### Tuning the volume per atom of BAs (zinc blende) through the biaxial strain in the (001) plane

This search looks for the biaxial strain in the (001) plane that gives BAs (zinc blende) a volume per atom of 14.081 Å³, within 0.030 Å³. Each run is a calculation with RPBE in SIESTA 5.4.2. The calculations could be run only at -2.4, -1.6, -0.8 and 0 %.

We start at 0 %. The result is 14.454 Å³. A known effect guides the next step: stretching a crystal usually gives it more volume. The value so far is too high. So the search moves to −0.8 %. That run gives 14.278 Å³.

A straight line through the last two runs reaches the target at about −1.70 %. The nearest available setting is −1.6 %, which gives 14.099 Å³. It lies within the tolerance of the target. No further run is needed.

Here are all the runs, in the order they were carried out.

| strain (%) | volume per atom (Å³) |
|---|---|
| 0 | 14.454 |
| −0.8 | 14.278 |
| −1.6 | 14.099 |